# Using share of Li replaced by Na to steer Li2Te (antifluorite) toward a chosen maximum zone-centre vibration frequency

This search concerns Li2Te (antifluorite): which share of Li replaced by Na gives a maximum zone-centre vibration frequency of 404.2 cm⁻¹, within 10.0 cm⁻¹? Each run is a PBEsol calculation in VASP. Only the settings 0, 25, 62.5, 75 and 100 % are available, so the search is limited to these values.

At 62.5 %, the first result is 281.0 cm⁻¹. This falls short of the target. A second run at 100 % shows how the value responds, giving 203.6 cm⁻¹. A straight line through the last two runs reaches the target at about 3 %. The nearest available setting is 0 %, which gives 399.1 cm⁻¹. The value lies within the tolerance of the target, so no further runs are needed.